Task: find the share of Pb replaced by Sn at which LaPb3 (Cu3Au type) has a density of 9.22 g/cm³ (tolerance 0.10 g/cm³). Method: PBE, in CP2K. Only the settings 0, 33.3, 66.7 and 100 % are available for calculation.

First result, at 100 %, is 7.18 g/cm³. Since the first run already sat at an end of the range and came out too low, every remaining candidate lies on one side of it. Next: 66.7 %. Result: 8.20 g/cm³. By a straight line through the last two points, the target lies at about 33 %. Next run at 33.3 %, the nearest possible setting, gives 9.19 g/cm³. This is within the tolerance, and the search ends.